Target: a minimum direct gap of 0.633 eV within 0.100 eV, among 13 crystals of four elements. Each candidate is calculated in turn with MS2 in GPAW. Structures had been relaxed with r2SCAN before these calculations. The candidates, with their known mean atomic mass:

| candidate | structure | mean atomic mass (u) |
|---|---|---|
| Cd3Pb3SeS5 | P3m1 | 99.8 |
| Al3GaIn2P6 | P3m1 | 47.2 |
| Ca2TaBiO6 | C2/m | 56.6 |
| Al3GaIn2Sb6 | P3m1 | 92.6 |
| AgCSN | R3m | 41.5 |
| AlIn2BN4 | Pm | 40.4 |
| Al3GaIn2N6 | P3m1 | 38.7 |
| CaHfAl2O6 | P4/mmm | 36.9 |
| Mg2HfGeO6 | Cc | 39.6 |
| MgCu2GeTe4 | I-42m | 91.8 |
| Hf2SiPbO8 | Pm | 60.0 |
| Al3GaIn2As6 | P3m1 | 69.2 |
| AlGa4InP6 | P3m1 | 50.5 |

For crystals of four elements, earlier results link a higher mean atomic mass mostly to a smaller minimum direct gap. The search uses this to choose candidates.

The first candidate is Al3GaIn2Sb6, with a minimum direct gap of 0.200 eV. This is too low, so a crystal with a lower mean atomic mass comes next: MgCu2GeTe4, with 91.8 u. It gives 0.330 eV. To bring the value up, Al3GaIn2As6 with a lower mean atomic mass (69.2 u) is calculated next: 0.651 eV. With the result inside the tolerance of the target, this crystal is the one sought. The search took three runs.